### The share of Ru replaced by Fe required for a chosen lattice parameter a in CoNiRu2 (Pmmm)

We wish to determine the share of Ru replaced by Fe for which CoNiRu2 (Pmmm) has a lattice parameter a of 2.555 Å, allowing a tolerance of 0.002 Å. Each trial is a calculation with PBEsol, carried out in the unnamed code. Runs may be carried out at 0, 6.25, 12.5 and 25 %, and at no other settings.

The first run, at 0 %, gives 2.569 Å.

The first run was made at the extreme setting, and the value obtained is too high. Only settings on one side remain, so 6.25 % is taken next. It gives 2.561 Å.

A straight line through the last two runs reaches the target at about 10.9 %. The nearest available setting is 12.5 %, which gives 2.554 Å.

This agrees with the target within the tolerance, and the search concludes.